**Crystals that contain nickel: picking one by its maximum zone-centre phonon frequency without LO shift**

Among 12 crystals that contain nickel, we want the one that reaches a maximum zone-centre phonon frequency without LO shift of 242 cm⁻¹, within 5 cm⁻¹. We compute the maximum zone-centre phonon frequency without LO shift with PET-OMat-S in UPET, one crystal after another. We already know the mean atomic mass of every candidate, so we list it here:

```
candidate          mean atomic mass (u)
Ni2RuSi6 (P-3m1)                  43.00
CoNiRu2 (P-6m2)                   79.94
Fe6CoNi (P4/mmm)                  56.59
Ni2Pd4Ge3 (Amm2)                  84.55
In4NiAg (P4/mmm)                 104.31
CoNi2Cu3P3 (Amm2)                 51.10
Fe2Co3Ni2 (I4mm)                  57.98
Hf2Ni3S2 (R-3m)                   85.31
Ti2NiWSi4 (Pm)                    56.33
Ni7Sn4 (P-6m2)                    80.52
CoNi3 (P4/mmm)                    58.75
NiAuPdSn (P3m1)                  120.20
```

Here the mean atomic mass helps us. For crystals that contain nickel, earlier results show that a higher mean atomic mass mostly means a lower maximum zone-centre phonon frequency without LO shift, so we pick candidates accordingly. We begin with Ni7Sn4 and get 263 cm⁻¹. Too high. We move to a higher mean atomic mass and take Hf2Ni3S2, whose mean atomic mass is 85.31 u. It gives 338 cm⁻¹. That goes against the rule of thumb: Hf2Ni3S2 takes us away from the target. Clearly mean atomic mass isn't the whole story, so we continue. Since we're above the target, we try NiAuPdSn, with its higher mean atomic mass of 120.20 u. It gives 240 cm⁻¹. That matches what we want, so this crystal is our answer.